## LiTaO3 (R-3c): finding the right pressure for a target band gap

This search looks for the pressure that brings the band gap of LiTaO3 (R-3c) to 5.26 eV (tolerance 0.01 eV). Calculations use HSE06@PBE in GPAW. The structures used here were relaxed with PBEsol first. The available settings are limited to 0, 4, 8, 12 and 16 GPa, and the answer must be sought among these.

Run 1 at 0 GPa gives 5.17 eV. Since the first run already used an extreme setting and its value was too low, the search can only move one way. 8 GPa is next and gives 5.26 eV. That is within the tolerance, so the search stops here after two runs.